We want the pressure at which AlRh (CsCl type) has a volume per atom of 12.86 Å³, to within 0.03 Å³. The runs use PET-MAD-S 1.6 in UPET. The available settings are 0, 2.5, 5 and 7.5 GPa. There are no runs at any other setting.

Starting point: 0 GPa, which gives 13.24 Å³.
Current value: too high. The physics says that pressure lowers the volume per atom, so the next setting is 2.5 GPa, and it yields 13.06 Å³.
A straight line through the last two runs reaches the target at about 5.3 GPa. The nearest available setting is 5 GPa, which gives 12.88 Å³.
That is within the tolerance, so the search stops here.